**Screening crystals of space group R3 that contain germanium for a target mean nearest-neighbour distance**

Runs with r2SCAN+rVV10 in the unnamed plane-wave code are made on 12 crystals of space group R3 that contain germanium, one candidate at a time, to find one with a mean nearest-neighbour distance of 2.34 Å to within 0.02 Å.

The mean atomic mass is available for all the candidates, as follows.

```
candidate      mean atomic mass (u)
Co3PdSi3Ge                       55
MgZnGe2O6                        33
Cd2SiGeO6                        42
Co3Si4Ge                         45
Cr2SiGeSe6                       68
Zn2GeSnO6                        42
TiZn2GeO6                        35
Mg4SiGeSn2O12                    31
Cr2SiGeS6                        40
Cu4SiGeSn2O12                    39
Zn4SiGeSn2O12                    40
Cr2SiGeTe6                       97
```

The choice is steered by earlier results for crystals of space group R3 that contain germanium, in which mean atomic mass and mean nearest-neighbour distance mostly rise together, a higher mean atomic mass going with a larger mean nearest-neighbour distance.

A first run on MgZnGe2O6 returns a mean nearest-neighbour distance of 1.89 Å.

Below target, hence a candidate with a higher mean atomic mass: Cr2SiGeSe6, with 68 u, giving 2.37 Å.

Since that is too high, Co3PdSi3Ge is run next for its lower mean atomic mass (55 u). It gives 2.34 Å.

That is the one. Three runs in all.